Pressure as a means of adjusting the volume per atom of La2ScAlO6 (P4/mmm)

Calculations with PBEsol in VASP were used to find the pressure at which La2ScAlO6 (P4/mmm) has a volume per atom of 11.835 Å³, within 0.030 Å³. Calculations are available only at 0, 2.5, 5 and 7.5 GPa.

The starting point was 0 GPa, which gave 11.922 Å³. So far the result is too high. It is known that pressure lowers the volume per atom. The search therefore moves to 5 GPa. There the value is 11.623 Å³. A straight line through the last two runs reaches the target at about 1.5 GPa. The nearest available setting is 2.5 GPa, which gave 11.768 Å³. The search ends without a suitable setting. The neighbouring settings 0 GPa and 2.5 GPa bracket the target of 11.835 Å³. Both results lie outside the tolerance. The nearer result is 11.768 Å³, obtained at 2.5 GPa. Linear interpolation places the target at about 1.4 GPa.

All runs are collected in the following table in chronological order.

\begin{tabular}{lr}
\hline
pressure (GPa) & volume per atom (Å³) \\
\hline
0 & 11.922 \\
5 & 11.623 \\
2.5 & 11.768 \\
\hline
\end{tabular}